**Screening crystals of four elements for a wanted formation energy**

The question is which of 9 crystals of four elements has a formation energy of -3.2922 eV/atom, within 0.1000 eV/atom. The formation energy is calculated for one candidate at a time with PBEsol in the unnamed code.

The mean nearest-neighbour distance values below come from earlier calculations, one for each candidate.

\begin{tabular}{lrr}
\hline
candidate & structure & mean nearest-neighbour distance (Å) \\
\hline
Fe3NiPdPt & Amm2 & 2.556 \\
Mg2Zn2CdS5 & I-4m2 & 2.386 \\
LuYTa2O8 & C2 & 1.958 \\
LiIn2TlC2 & P-6m2 & 2.214 \\
AlGa3As2P2 & Pm & 2.380 \\
Zr3SnPb2O9 & P-3m1 & 2.182 \\
PaBa2SmO6 & Fm-3m & 2.356 \\
Sr2Mn2ZnSn3 & I4mm & 2.835 \\
SnPbSO2 & I4mm & 2.350 \\
\hline
\end{tabular}

In crystals of four elements, the mean nearest-neighbour distance and formation energy have tended to move together in earlier results: a larger mean nearest-neighbour distance mostly means a higher formation energy. That guides the search.

1. The first candidate is LiIn2TlC2, with a formation energy of 0.3758 eV/atom.
2. The value is above the target. A crystal with a smaller mean nearest-neighbour distance is needed, so I took LuYTa2O8 (mean nearest-neighbour distance of 1.958 Å), and it gives -3.3129 eV/atom.

That is within tolerance, so this crystal is the answer to the search.